To identify which of 13 crystals of space group Pm reaches an effective electron mass of 0.13 mₑ within 0.02 mₑ, the effective electron mass is calculated candidate by candidate with mBJ as implemented in VASP. The crystal structures had previously been relaxed with PBEsol. Values of the band gap are available from earlier calculations for all candidates and are collected in the table below.

\begin{tabular}{lr}
\hline
candidate & band gap (eV) \\
\hline
Al10Sb3As2P5 & 1.326 \\
Al3GaO6 & 5.117 \\
Al5GaSb5As & 1.073 \\
Al5GaSbAs5 & 1.508 \\
MgCdSn2O4 & 1.401 \\
GeSn5N8 & 1.411 \\
Si8GeSnC10 & 1.835 \\
Al2GaInSb2As2 & 0.757 \\
Ag2H2SeO & 1.008 \\
HfGe5N8 & 2.879 \\
Al5GaSb3As3 & 1.265 \\
YSc4AlN6 & 1.123 \\
MgZn3Se4 & 3.022 \\
\hline
\end{tabular}

Earlier results indicate that, within crystals of space group Pm, the effective electron mass mostly rises with the band gap: those with a larger band gap have a larger effective electron mass. The search was directed on this basis. For GeSn5N8, the first crystal calculated, the effective electron mass comes out as 0.20 mₑ. The result lies above the target. Accordingly, Al2GaInSb2As2, whose band gap of 0.757 eV is smaller, is calculated next and gives 0.13 mₑ. The target of 0.13 mₑ is reached within the tolerance, and the search was completed after two runs with this crystal.